A search over uniaxial strain along z for a given volume per atom in ZnO (wurtzite)

The question is at which uniaxial strain along z the volume per atom of ZnO (wurtzite) reaches 11.96 Å³, to within 0.01 Å³. We answer it by calculation with r2SCAN in the unnamed code. The calculations are limited to a fixed set of settings, namely 0, +0.31, +1.05 and +1.38 %, and no values in between are available.

The first run, at 0 %, gives 11.81 Å³. The value so far is too low. Since stretching a crystal usually gives it more volume, the next setting should lie on the side this indicates, and so we take +1.05 %, which gives 11.93 Å³.

From a linear estimate based on the last two runs, the target should lie near +1.31 %. The run at +1.38 %, as close as the settings allow, gives 11.97 Å³. The run at +1.38 % gives 11.97 Å³, close enough to 11.96 Å³, and the search ends after three runs.